For BN (P6_3/mmc), we search for the shear strain between [11-20] and [0001] that yields a minimum direct gap of 4.337 eV within 0.004 eV, running LDA calculations in VASP. Runs are available at 0, +1.2, +2.4 and +3.6 % and at no other settings.

At 0 %, the first calculation yields 4.426 eV. With the first run at the edge of the range and its value too high, every remaining candidate lies on one side. The search turns to +2.4 % and obtains 4.405 eV.

The last step goes the right way but not far enough, so the next run moves further, to +3.6 %, and gives 4.338 eV. This is within the tolerance of the target value, so the search ends.

For reference, the table below gives the full sequence of runs described so far.

| strain (%) | minimum direct gap (eV) |
|---|---|
| 0 | 4.426 |
| 2.4 | 4.405 |
| 3.6 | 4.338 |